Goal: find the strain along [010] under uniaxial stress at which LaTaN2O (Fmmm) has a transverse strain of -0.23 %, give or take 0.05 %. Method: r2SCAN in VASP 6.6.1. Calculations were possible at -2, -1, +1 and +2 %, and at no other settings.

Starting point -1 %, result 0.23 %. A crystal that is stretched in one direction usually shrinks across it. Given that the value is too high, +2 % is the sensible next setting, and it gives -0.45 %.

A linear estimate gives about +1.0 %. The closest available setting is +1 %, with -0.23 %. That is within the tolerance, so the search stops here.